Finding a crystal with a chosen substitution energy among arsenic-doped crystals that contain selenium

I look for a substitution energy of 0.75 eV, within 0.09 eV, among 11 arsenic-doped crystals that contain selenium. Each candidate is calculated separately with PBEsol in VASP 6.6.1. Each candidate's change in volume per atom, taken from earlier calculations, is shown below.

| candidate | crystal structure | defect | change in volume (%) |
|---|---|---|---|
| Mg6SeS5 | P3m1 | As-doped, cell of 48 atoms | 0.152 |
| CaSe | rock salt | As-doped, cell of 32 atoms | 0.188 |
| InAgSeS | R3m | As-doped, cell of 28 atoms | 0.574 |
| BeSe | zinc blende | As-doped, cell of 54 atoms | -0.020 |
| PtTeSe | P3m1 | As-doped, cell of 27 atoms | -0.664 |
| ZnSe2 | Pa-3 | As-doped, cell of 24 atoms | -0.384 |
| Zn6SeS5 | P3m1 | As-doped, cell of 36 atoms | 0.902 |
| MgZnSe2 | P3m1 | As-doped, −0.8% biaxial strain in the (0001) plane, cell of 36 atoms | 0.456 |
| NaPt2Se3 | P6_3mc | As-doped, cell of 24 atoms | -0.139 |
| Mg4Se3S | Pm | As-doped, cell of 32 atoms | 1.156 |
| Cd4SeS3 | P3m1 | As-doped, cell of 32 atoms | 0.617 |

My choice follows earlier results for arsenic-doped crystals that contain selenium, in which the substitution energy is mostly higher where the change in volume per atom is larger. I start with As-doped Mg6SeS5. Its substitution energy comes out at 2.81 eV. That is above the target. Next is As-doped ZnSe2, with a smaller change in volume per atom of -0.384 %. Result: 0.73 eV. This crystal fits, which ends the search.